## How a crystal with a target ionisation energy is picked out from films that contain indium

Here it is shown how one of 9 films that contain indium can be found with an ionisation energy within 0.04 eV of 5.53 eV. Each calculation is made with HSE06@PBE in GPAW 26.7.0 and covers a single candidate. For the relaxation of the crystal structures, which was done before these calculations, PBE had been used.

For each candidate, the band gap has been calculated before. The values are as follows.

```
candidate           crystal structure                     film  band gap (eV)
GaInN2(11-20)                     R3m                    5.1 Å           1.41
InP(11-20)                   wurtzite                    6.3 Å           1.89
Al2Ga2InAs5(010)                   Cm                    6.2 Å           1.01
AlInS3(10-10)                     R-3                    5.5 Å           2.77
InAs(110)                           –  13 Å, As at the surface           0.90
Ga2InAsP2(100)                   Imm2                    6.1 Å           1.14
Al2Ga2InAs2P3(010)                 Cm                    8.0 Å           1.98
Al2InAs3(11-20)                  P3m1                    8.3 Å           1.83
Ga2InN3(010)                     Imm2                   10.0 Å           1.77
```

The choice of candidates can be guided by earlier results for films that contain indium. In those, the ionisation energy was mostly higher when the band gap was larger. A value of 5.60 eV is obtained for Al2InAs3(11-20), the first candidate. The value is too high. The next candidate is therefore Ga2InN3(010), whose band gap of 1.77 eV is smaller, and 6.65 eV is found for it. The rule of thumb does not hold for Ga2InN3(010): its result has moved away from the target. Other factors besides band gap must play a part, and the search is continued. A smaller band gap should bring the value down, so InAs(110) is chosen, with 0.90 eV. Its result is 5.19 eV. If a straight line is drawn through the last two results, the target is expected at a band gap of about 1.10 eV. The closest candidate left is Ga2InAsP2(100) (1.14 eV), for which 5.56 eV is obtained. Since the result is close enough to the target, 5.53 eV, this crystal is taken as the answer.